Here the task is to find the strain along [11-20] under uniaxial stress that brings the band gap of AlN (wurtzite) to 4.00 eV, with a tolerance of 0.01 eV. The runs are done with PBEsol in VASP. Runs are possible at 0, +0.8, +1.6 and +2.4 %, and at no other settings.

Starting at 0 %, I find 4.11 eV.

My first run used a setting at one end of the range, and the value came out too high. That leaves settings on one side only, so I try +0.8 % next, which gives 4.05 eV.

The linear estimate from the last two runs is about +1.47 %. The nearest setting I can use is +1.6 %, and there I obtain 4.00 eV.

That meets the target 4.00 eV within the tolerance, and I stop.